Question: which of 10 crystals that contain selenium has a maximum atomic spin moment of 2.70 μB, within 0.10 μB? The maximum atomic spin moment is calculated with LDA in Quantum ESPRESSO, one candidate at a time.

The density of states near the Fermi level of every candidate is known from earlier calculations and listed below.

```
candidate,DOS within 0.2 eV of the Fermi level (states/eV per atom)
MnHgTeSe (R-3m),0.5
La2ScFeSe6 (P4/mmm),0.7
MnFeSe2 (P-4m2),0.9
Li2CrSe2 (P-4m2),0.4
FeHSe2 (Pnnm),0.6
VSe2 (CdI2 type),0.8
Cr2TeSe (P4mm),1.0
CrCuSe2 (R3m),0.3
MnCdTeSe (R-3m),0.5
FeNiSe2 (P-4m2),1.0
```

The choice is guided by earlier results for crystals that contain selenium: a higher density of states near the Fermi level has mostly come with a smaller maximum atomic spin moment.

The first candidate, La2ScFeSe6, gives 2.02 μB. The result is too low. Next comes FeHSe2, whose density of states near the Fermi level is lower (0.6 states/eV per atom). It gives 0.59 μB. FeHSe2 breaks the rule of thumb and moves away from the target. Since density of states near the Fermi level is not all that counts, the search goes on. Since the result falls short of the target, the next candidate is chosen with a lower density of states near the Fermi level. This is CrCuSe2, with a density of states near the Fermi level of 0.3 states/eV per atom, and its calculation yields 2.66 μB. This crystal fits the target, so the search stops here.